## Finding the biaxial strain in the (010) plane that gives ZrSi (Pnma) a target strain normal to the plane

A strain normal to the plane of 1.15 %, within 0.10 %, is targeted for ZrSi (Pnma) by varying the biaxial strain in the (010) plane. All runs were made in VASP 6.6.1 with PBE. The available settings are limited to -1.5, -0.75, +0.75 and +1.5 %.

The initial run was done at +0.75 % and yields -0.58 %. The value so far is too low. Since a crystal that is stretched in a plane usually gets thinner across it, the next run uses -0.75 %, which gives 0.57 %. A linear estimate from the last two runs puts the target at about -1.51 %. The closest setting available, -1.5 %, was used and gives 1.15 %. The run at -1.5 % gives 1.15 %, which is within the tolerance. The search is therefore complete after three runs.